This search concerned the biaxial strain in the (0001) plane needed for MnFeCo9Pt (P3m1) to reach a maximum atomic spin moment of 3.071 μB, within 0.010 μB. The maximum atomic spin moment was calculated with PBE, using Quantum ESPRESSO. Only the settings -2, -1, 0, +1 and +2 % were available for the runs.

Starting at -1 %, the first result was 3.006 μB.

The value was too low. Since one run alone did not show which way to go, a second run followed at -2 %, giving 2.932 μB.

A linear estimate from the last two runs put the target at about -0.1 %, so the next run was made at the nearest available setting, 0 %. It gave 3.064 μB.

This met the target within the tolerance, which concluded the search.